# Screening crystals of space group R-3m that contain nitrogen by elastic constant C44

Goal: among 9 crystals of space group R-3m that contain nitrogen, one with an elastic constant C44 of 102.0 GPa, within 2.0 GPa. Candidates run one by one with PBE in the unnamed plane-wave code. Formation energy for each candidate, from earlier calculations:

```
candidate   formation energy (eV/atom)
Sc4InN5                        -1.4310
Sc4GaN5                        -1.4991
RuMoN2                          0.3668
YSc4N5                         -1.8238
Sc4AlN5                        -1.7125
Zr3Ge3N8                       -0.5364
SiGe3Sn2N8                      0.0256
Al3In2N5                       -0.4366
Y2CN                           -0.8289
```

For crystals of space group R-3m that contain nitrogen, earlier results link a higher formation energy mostly to a lower elastic constant C44, which guides the next choice.

First candidate: Sc4AlN5, elastic constant C44 138.0 GPa. The result is too high, so Al3In2N5 follows, its formation energy higher at -0.4366 eV/atom. Result 119.8 GPa. To bring the result down, RuMoN2 was tried, having a higher formation energy of 0.3668 eV/atom. It gives 102.0 GPa. This is the crystal sought, found after three runs.